The target is a band gap of 0.752 eV for Cd3HgSeS3 (P3m1), with a tolerance of 0.005 eV. The shear strain between [1-100] and [11-20] is varied, and each setting is calculated with GLLB-SC in GPAW 26.7.0. Before these calculations, the structures had been relaxed with PBE. Only the values 0, +1.2, +2.4 and +3.6 % can be sampled in the calculations.

We start at 0 %. The result is 0.817 eV.

Run one used the outermost setting, and the value came out too high. The remaining settings are all on one side. The search moved to +2.4 %. This run gave 0.752 eV.

The value is within the tolerance. No further runs are needed. The search took two runs.